Task: pick out, from 10 crystals of the Cu3Au type, one with a longitudinal speed of sound of 2.7 km/s (within 0.1 km/s). The longitudinal speed of sound comes from EAM runs in LAMMPS, one crystal per run. The table shows the volume per atom for every candidate, taken from earlier calculations.

```
candidate  volume per atom (Å³)
Co3Ag                    12.891
Fe3Au                    12.934
Co3Cu                    11.292
FeCo3                    11.263
Co3Au                    12.613
NiAg3                    15.856
AlPb3                    27.368
MgAg3                    18.171
AlAu3                    16.963
CoCu3                    11.639
```

Earlier work on crystals of the Cu3Au type helps here. In those crystals, the longitudinal speed of sound mostly falls as the volume per atom rises. So we pick candidates accordingly.

The first candidate is MgAg3. Its longitudinal speed of sound comes out at 3.8 km/s.

The result is above the target. We move to AlPb3, with a larger volume per atom of 27.368 Å³. Its result is 2.7 km/s.

This crystal meets the target of 2.7 km/s. The search is complete.